At which biaxial strain in the (001) plane does the volume per atom of NbW2 (I4/mmm) reach 17.04 Å³, within 0.03 Å³? This was determined by PBE calculations in VASP. Runs can be carried out at -1.6, -0.8, 0, +0.8 and +1.6 % and at no other settings.

A first calculation at 0 % gives a value of 16.70 Å³. So far the value is too low. It is known that stretching a crystal usually gives it more volume. The search therefore continues with +1.6 %, and the result is 17.02 Å³. As this lies within the tolerance around the target value, 17.04 Å³, the search stops here after two runs.